**Screening crystals that contain germanium by formation energy**

Among 9 crystals that contain germanium, we look for one with a formation energy of -0.5900 eV/atom, to within 0.0800 eV/atom. Candidates are calculated one after another with PBEsol in Quantum ESPRESSO 7.5. For each candidate, the volume per atom is already available from previous calculations:

```
candidate             volume per atom (Å³)
PtIrSiGe (Pmn2_1)                     15.0
TiSiGe (F222)                         14.6
Ta2Nb2WGe5 (R-3m)                     17.3
GaGe (wurtzite)                       22.2
Si3Ge5 (R3m)                          21.7
Ni3PtGe4 (P4/mmm)                     13.3
GeO2 (rutile)                          9.4
ZrSiGeC (P3m1)                        18.1
LaGeNO2 (I2_12_12_1)                  11.5
```

Among crystals that contain germanium, a larger volume per atom has mostly gone with a higher formation energy in earlier results. The search uses this as a guide. First candidate: Si3Ge5, with 0.0136 eV/atom. Too high, so a smaller volume per atom is chosen: ZrSiGeC, at 18.1 Å³. Result: -0.1109 eV/atom. The value is above the target. The next candidate, PtIrSiGe, has a smaller volume per atom of 15.0 Å³ and yields -0.6201 eV/atom. The tolerance is met, and the search ends with this crystal.